Using r2SCAN+D3(BJ) in the unnamed plane-wave code, I looked for the share of S replaced by Se that brings the lattice parameter c of ZrS2 (CdI2 type) to 5.913 Å, to within 0.020 Å. I should say that runs are possible at 0, 16.7, 50, 83.3 and 100 % and at nothing in between.

I started at 83.3 %, which gave 6.135 Å. This is above the target, but a single run doesn't show which way to move. A second run at 100 % gave 6.171 Å. The result moved away from the target, so I went to the other side, to 50 %, which gave 6.044 Å. That is an improvement, but not yet enough, so the next setting was 0 %, further in the same direction. It gave 5.844 Å. The linear estimate from the two latest runs is about 17 %. At 16.7 %, the nearest setting available, the result was 5.919 Å. This result is close enough to 5.913 Å, so no further runs are needed. The search took five runs in total.